The goal is a minimum direct gap of 2.032 eV for TaSbO5 (I4mm), within 0.010 eV. The setting varied is the pressure. Calculations use RPBE in VASP 6.6.1. The crystal structures were relaxed beforehand with PBE. Only the settings 0, 1.5, 3 and 4.5 GPa are available for runs.

Run one uses 0 GPa. It yields 1.997 eV. With 3 GPa, the second run gives 2.116 eV. It is chosen because the first run, made at the end of the range, gave a value that is too low. Only one side of the range was left to search. Fitting a straight line to the last two runs gives an estimate of 0.9 GPa. The run is made at 1.5 GPa, the nearest available setting. The result is 2.064 eV. The target of 2.032 eV lies between the results for 0 GPa and 1.5 GPa. These two settings are neighbours in the available range. Neither result is within the tolerance. The closest is 1.5 GPa, with 2.064 eV. A straight line between the two results reaches the target at about 0.8 GPa.